The target is a maximum zone-centre phonon frequency without LO shift of 773.3 cm⁻¹ for GeO2 (rutile), within 2.0 cm⁻¹. To find the biaxial strain in the (001) plane that gives it, runs with PBE in the unnamed code were made. For this search, the permitted settings are 0, +0.8, +1.6 and +2.4 % and no others.

The search begins at 0 %, which gives 787.1 cm⁻¹. A value that is too high, from a first run at an extreme setting, leaves settings on one side only. Next in line was +1.6 %, which gave 761.8 cm⁻¹.

The last two runs, joined by a straight line, point to about +0.87 %. Taking the nearest setting, +0.8 %, gives 774.0 cm⁻¹. That is close enough to 773.3 cm⁻¹, so the search stops after three runs.